Search among crystals of space group P3m1 for a crystal with a given elastic constant C33

Calculations with MACE-MPA-0+D3(BJ) in MACE 0.3.16 were run on one candidate at a time to find which of 9 crystals of space group P3m1 had an elastic constant C33 of 30.5 GPa, within 3.0 GPa.

Earlier calculations had already given volume per atom for every candidate. These values are listed below.

| candidate | volume per atom (Å³) |
|---|---|
| YGaO3 | 12.562 |
| Ga3In5Te8 | 32.824 |
| Mg2AsCl | 22.743 |
| Mg2Cd4Te3Se3 | 31.173 |
| Mg3Zn2CdS6 | 21.863 |
| Al2SeS | 23.435 |
| Al2CS | 15.220 |
| In8Se7S | 29.832 |
| Sn2SeS3 | 23.329 |

Among crystals of space group P3m1, a larger volume per atom had mostly gone with a lower elastic constant C33 in earlier results, and the choice was guided by this.

For the first candidate, Al2CS, the calculated elastic constant C33 was 190.9 GPa. Being too high, the value called for a crystal with a larger volume per atom. Ga3In5Te8, at 32.824 Å³, was chosen and gave 24.9 GPa. A straight line through the last two results put the target at a volume per atom of about 32.230 Å³. Of the remaining candidates, Mg2Cd4Te3Se3 came nearest, with 31.173 Å³, and it gave 63.1 GPa. Outcome of the search: no match. Following the results and the rule used to choose candidates, the volume per atom of the wanted crystal was expected to lie between 31.173 Å³ and 32.824 Å³. No untried candidate was in that window. The closest value, 24.9 GPa, came from Ga3In5Te8.